Locating a crystal with a given cohesive energy among crystals of two elements

Among 13 crystals of two elements, we look for one with a cohesive energy of 2.6 eV/atom, within 0.1 eV/atom. Each candidate is calculated in turn, using AFQMC in the unnamed code with VASP 6.6.1. Before these calculations, the structures were relaxed using r2SCAN+rVV10, which is not the method used for the values here.

As a guide, the following table lists the mean atomic mass of each candidate, which is known beforehand.

```
candidate         mean atomic mass (u)
PbS (P4/nmm)                     119.6
CdS (Cmcm)                        72.2
SrO (P4/nmm)                      51.8
PbS (Cmcm)                       119.6
BP (P6_3/mmc)                     20.9
BN (P6_3/mmc)                     12.4
BN (P-6m2)                        12.4
BN (zinc blende)                  12.4
BN (Fmm2)                         12.4
CS2 (rutile)                      25.4
MoSe2 (R3m)                       84.6
CO2 (Pbcn)                        14.7
BN (wurtzite)                     12.4
```

For crystals of two elements, previous results suggest that the cohesive energy is mostly lower where the mean atomic mass is higher. The choice is guided by this.

The first candidate is CS2, with a cohesive energy of 4.2 eV/atom.

Too high. The next candidate, CdS, has a higher mean atomic mass (72.2 u) and gives 2.6 eV/atom.

Since the result lies within the tolerance, this is the crystal sought and no further candidates need checking.